Matching a desired density within crystals of space group R-3m

Which of 8 crystals of space group R-3m has a density of 4.20 g/cm³, within 0.10 g/cm³? Candidates are calculated one at a time with PET-MAD-S 1.6+D3(BJ) in UPET.

Below, each candidate is listed with its known mean atomic mass.

```
candidate  mean atomic mass (u)
MgCl2                      31.7
BaHgO2                     92.5
MgBr2                      61.4
LiLaBr4                    77.6
SrCaI2F2                   69.9
Tl2O                      141.6
MgI2                       92.7
CdPtCl6                    65.0
```

Earlier results are available for crystals of space group R-3m. They show that the density mostly rises with the mean atomic mass, so a higher mean atomic mass points to a higher density. This guides the selection.

Starting with MgCl2, the result is 2.38 g/cm³.

Too low a result calls for a higher mean atomic mass. The candidate MgBr2, at 61.4 u, gives 3.85 g/cm³.

The last two results, joined by a straight line, point to a mean atomic mass of about 68.5 u. SrCaI2F2 is nearest among those left (69.9 u) and gives 4.23 g/cm³.

This crystal is the one that was sought. Its value matches the target of 4.20 g/cm³ within the tolerance.